Among 11 crystals of space group Cmcm, we look for a Young's modulus of 85.18 GPa. Anything within 10.00 GPa will do. The Young's modulus comes from PET-OMAD-S calculations in UPET, done for one candidate after another.

Each candidate's mean nearest-neighbour distance is known from earlier calculations. The table lists them.

```
candidate      mean nearest-neighbour distance (Å)
Cs2InAgBr3Cl3                               2.8182
SrPb                                        3.2692
CaGe                                        2.8236
InI                                         3.2021
ScZrBC2                                     1.7877
WO3                                         1.8167
YSc2In2N5                                   2.2628
VGaO4                                       1.7483
Pt6Si2Ge                                    2.4640
Li2RuSb2                                    2.7361
NbB                                         2.1387
```

For crystals of space group Cmcm, past results show a trend. When the mean nearest-neighbour distance is larger, the Young's modulus is mostly lower. We let this guide the search.

First up: VGaO4. We get a Young's modulus of 144.71 GPa.

Since the value exceeds the target, the next candidate should have a larger mean nearest-neighbour distance. This is NbB, at 2.1387 Å, which yields 401.64 GPa.

The result for NbB moved away from the target. This goes against the rule of thumb. So the mean nearest-neighbour distance is not all that counts. We carry on. Since the value exceeds the target, the next candidate should have a larger mean nearest-neighbour distance. This is SrPb, at 3.2692 Å, which yields 39.85 GPa.

From a straight line through the last two results, we expect the target near a mean nearest-neighbour distance of 3.1276 Å. Among those left, InI is nearest, with 3.2021 Å. There we get 25.18 GPa.

This is a setback. InI took us away from the target, against the rule of thumb. The mean nearest-neighbour distance alone does not decide the result. We go on. With the result below the target, the search moved to CaGe, whose mean nearest-neighbour distance is smaller at 2.8236 Å, and obtained 84.17 GPa.

So this is the crystal that matches the target of 85.18 GPa. The search ends.